# Target volume per atom within crystals that contain vanadium

Candidates are calculated one after another until one has a volume per atom of 24.2 Å³, within 0.2 Å³. The pool holds 8 crystals that contain vanadium. The method is rVV10 in the unnamed code. The mean atomic mass of each candidate is already known. The table lists it.

\begin{tabular}{lrr}
\hline
candidate & structure & mean atomic mass (u) \\
\hline
VSnSe4 & P2/m & 80.9 \\
HfVPd3Se10 & Cm & 89.2 \\
VTeS & P3m1 & 70.2 \\
VMo3S8 & Pm & 49.6 \\
Ti2VSe2S4 & P3m1 & 48.1 \\
TaVSn2TeSeS6 & P3m1 & 72.4 \\
VWTe2S2 & P3m1 & 92.4 \\
VGe2SbTe5 & P3m1 & 106.2 \\
\hline
\end{tabular}

The choice of candidate follows a rule for crystals that contain vanadium. In earlier results, a higher mean atomic mass mostly came with a larger volume per atom.

1. The calculation for VGe2SbTe5 comes first. Its volume per atom is 29.2 Å³.
2. The value is too high. The search moves to a lower mean atomic mass. For TaVSn2TeSeS6, with 72.4 u, the result is 23.2 Å³.
3. The linear estimate from the last two results is a mean atomic mass of roughly 78.0 u. VSnSe4, with 80.9 u, is the closest of those left, and its result is 24.2 Å³.

This result meets the target of 24.2 Å³. The search ends with this crystal.